# Finding the biaxial strain in the (11-20) plane that gives Mg2ZnCdO4 (P3m1) a chosen maximum zone-centre phonon frequency without LO shift

For Mg2ZnCdO4 (P3m1), we search for the biaxial strain in the (11-20) plane that gives a maximum zone-centre phonon frequency without LO shift of 609.8 cm⁻¹ within 1.0 cm⁻¹. The calculations use PET-OMat-S in UPET 0.3.1. Only the settings -2, -1, 0, +1 and +2 % are open to calculation.

The search begins at 0 %, where the result is 604.3 cm⁻¹.

To find the direction from a value that is too low, we add a run at -2 %, which yields 614.1 cm⁻¹.

The last two runs, joined by a straight line, point to about -1.1 %. At -1 %, the nearest available setting, the result is 610.4 cm⁻¹.

This lies within the tolerance of the target, so the search ends.